Which of 12 crystals of space group R3 has an elastic constant C11 of 307.0 GPa, within 5.0 GPa? We calculate the elastic constant C11 one candidate at a time with MACE-MPA-0 in MACE. We start from the volume per atom of each candidate, which earlier calculations provide. These values appear in the table below.

| candidate | volume per atom (Å³) |
|---|---|
| HfZnCdSnO6 | 12.38 |
| LaScAlGaO6 | 11.15 |
| LaSc2AlO6 | 12.24 |
| Ni2PtTeO6 | 11.82 |
| LaSc2GaO6 | 12.33 |
| ZnIn2SnO6 | 12.51 |
| LiSn2BiO6 | 12.97 |
| NiSnBi2O6 | 13.52 |
| LaSc2InO6 | 14.59 |
| HfTiAlCuO6 | 10.58 |
| YAlO3 | 11.84 |
| AlGa4InP6 | 21.87 |

For crystals of space group R3, earlier results link a larger volume per atom to a lower elastic constant C11 in most cases, and we pick candidates accordingly.

For LaSc2GaO6, the first candidate, we get 265.4 GPa. The result is too low. Next comes HfTiAlCuO6, whose volume per atom is smaller at 10.58 Å³, and it yields 305.9 GPa. HfTiAlCuO6 meets the target with 305.9 GPa, after two runs.